Screening crystals that contain nickel for a given mean nearest-neighbour distance

Among 14 crystals that contain nickel, a crystal is sought whose mean nearest-neighbour distance is 2.32 Å ± 0.02 Å. Candidates are calculated one by one with PBE in VASP. The mean atomic mass of each candidate is already known and is listed below.

| candidate | structure | mean atomic mass (u) |
|---|---|---|
| Mn3Ni8Pt | P4/mmm | 69.12 |
| CoNi2RuSi4 | Pm | 48.72 |
| FeNiB2 | I-4m2 | 34.04 |
| In3NiAg2Au9 | P3m1 | 159.44 |
| Ni2AuSn | P4/mmm | 108.27 |
| EuNi2Ge2 | I4/mmm | 82.92 |
| Ga2Fe3Co3Ni2 | P4mm | 60.12 |
| Co3Ni4PtSi4 | Pm | 59.92 |
| NiRu3Si8 | Pm-3m | 48.88 |
| LaNiSi2 | Cmcm | 63.44 |
| In2Ni3Sn2 | C2/m | 91.88 |
| VCoNi3Mo | C2 | 63.65 |
| Co2NiRu2Si10 | R3m | 43.97 |
| Ni3RuSiGe3 | Pm | 65.39 |

The choice is guided by earlier results for crystals that contain nickel, in which a higher mean atomic mass was mostly accompanied by a larger mean nearest-neighbour distance. The first run, on Mn3Ni8Pt, yields 2.53 Å. The value is above the target, which calls for a lower mean atomic mass. FeNiB2, at 34.04 u, gives 1.96 Å. A linear estimate gives about 56.20 u for the mean atomic mass required. Among the candidates not yet calculated, Co3Ni4PtSi4 is closest at 59.92 u. Its result is 2.32 Å. The tolerance is met, and this crystal is the one looked for. The search took three runs.